We now ask which of 11 crystals that contain caesium has a minimum direct gap of 2.7 eV, within 0.2 eV. The minimum direct gap is calculated with r2SCAN in GPAW 26.7.0, one candidate at a time.

For every candidate the mean atomic mass is known in advance, as listed below.

| candidate | mean atomic mass (u) |
|---|---|
| Cs2MgCdBr6 (P-3m1) | 88 |
| Cs2HfI3Br3 (R3m) | 118 |
| CsInMo2O8 (P-3m1) | 47 |
| Cs2BaV4O12 (P4/mmm) | 42 |
| CsPbI3 (cubic perovskite) | 144 |
| CsLiS (P6_3/mmc) | 57 |
| Cs2NaYCl6 (Fm-3m) | 59 |
| CsF (zinc blende) | 76 |
| Cs3Bi (Fm-3m) | 152 |
| Cs3ScCl6 (Fm-3m) | 66 |
| CsRbSiI5Br (Imm2) | 107 |

To choose among the candidates, we use a trend seen in earlier results for crystals that contain caesium: those with a higher mean atomic mass mostly show a smaller minimum direct gap.

We begin with Cs3Bi, which gives 1.2 eV.

This is too low, so we turn to a crystal with a lower mean atomic mass: Cs2HfI3Br3, whose mean atomic mass is 118 u. It gives 2.8 eV.

The result lies within the tolerance, which makes this the crystal sought. No further candidates need to be checked.